Sought: the share of Se replaced by Bi at which TiSe5 (Cmcm) has a lattice parameter a of 3.5605 Å, within 0.0030 Å. Calculated with r2SCAN+D3(BJ) in the unnamed plane-wave code. No settings other than 0, 3.33, 5 and 10 % are available for runs.

The search starts at 10 %, with a result of 3.5081 Å.

The result of the first run, made at an end of the range, is too low. Only settings on one side are left, and 5 % comes next, giving 3.5381 Å.

A straight line through the last two runs reaches the target at about 1.3 %. The nearest available setting, 0 %, gives 3.5616 Å.

That is close enough to the target, so the search stops here.